Which of 10 films with (11-20) faces reaches an electron affinity of 3.666 eV, within 0.040 eV? Candidates are calculated one after another with PBE+D3(BJ) in GPAW 26.7.0. Crystal structures were relaxed beforehand with PBE.

The candidates and their band gaps, from earlier calculations:

| candidate | crystal structure | film | band gap (eV) |
|---|---|---|---|
| AlInP2(11-20) | R3m | 4.0 Å | 2.082 |
| In2SbAs(11-20) | R3m | 9.1 Å | 0.675 |
| Al2Ga2BiSb2As(11-20) | – | 9 Å, As at the surface | 0.699 |
| CuCl(11-20) | wurtzite | 7.6 Å | 1.437 |
| Li4IN(11-20) | R-3m | 5.8 Å | 1.743 |
| AlGaAsN(11-20) | P3m1 | 7.2 Å | 0.502 |
| MgSnAs2(11-20) | – | 9 Å, As at the surface | 0.560 |
| MgCd2Te3(11-20) | P3m1 | 7.0 Å | 1.798 |
| GaInSbP(11-20) | R3m | 8.6 Å | 0.868 |
| Ga2InSb2P(11-20) | P3m1 | 6.5 Å | 0.476 |

In earlier results for films with (11-20) faces, the band gap and the electron affinity mostly move in opposite directions. A candidate with a larger band gap is therefore expected to have a smaller electron affinity.

MgSnAs2(11-20) is calculated first and gives 4.522 eV. The result is above target. Next is CuCl(11-20), with a larger band gap of 1.437 eV, giving 3.637 eV. The result lies within the tolerance, so the search stops at this crystal.